The task is to find the pressure at which the volume per atom of ZnO (zinc blende) reaches 11.56 Å³, within 0.02 Å³. Calculations with PET-OMAD-S in UPET answer this. Calculations are available only at 0, 1.5, 3 and 6 GPa.

A first calculation at 1.5 GPa yields 11.67 Å³. A result that is too high calls for a change of setting. The change is chosen because pressure lowers the volume per atom. 6 GPa is taken next. It yields 11.35 Å³. A straight line through the last two runs reaches the target at about 3.0 GPa. The nearest available setting is 3 GPa. It gives 11.56 Å³. This is within the tolerance. The search ends here.